At what pressure does the elastic constant C44 of Li2O (antifluorite) come to 64.56 GPa, within 1.00 GPa? To find out, we ran PBEsol calculations in Quantum ESPRESSO at several settings. Runs are only possible at the following settings: 0, 2.5, 5 and 10 GPa.

Starting from 0 GPa, the result is 58.65 GPa. The first run used the setting at the very end of the range, and its result came out too low. That leaves only the settings on one side of it, so the next run used 2.5 GPa, which gave 64.27 GPa. The result is within the tolerance, which completes the search after two runs.